This search runs through 13 crystals that contain hafnium one at a time, calculating the density with PET-OMAD-S in UPET, until one gives 16.96 g/cm³ within 0.10 g/cm³. Candidates, with their mean atomic mass as already known:

| candidate | structure | mean atomic mass (u) |
|---|---|---|
| Zr3HfO8 | Pmmm | 48.35 |
| Zr3HfGa2 | Fmm2 | 98.60 |
| ZrHf2TaSi4 | Pmmm | 92.69 |
| ZrHfMo4N6 | P312 | 61.46 |
| HfSiC2 | P6_3mc | 57.65 |
| Zr7HfC2N6 | Pm | 57.82 |
| HfFeSe | half-Heusler | 104.44 |
| ZrHf | R-3m | 134.86 |
| ZrHfSi2 | Cmmm | 81.47 |
| HfPt | Cmcm | 186.79 |
| HfSiGeC | P3m1 | 72.80 |
| HfNb2N3 | P-3m1 | 67.72 |
| MgHfBi2 | R-3m | 155.19 |

Earlier results for crystals that contain hafnium show that those with a higher mean atomic mass mostly have a higher density. This guides the choice of candidates.

1. The search starts with ZrHf, which gives 10.24 g/cm³.
2. This is too low, so the next candidate has a higher mean atomic mass: HfPt, with 186.79 u. It gives 16.97 g/cm³.

The search ends with this crystal.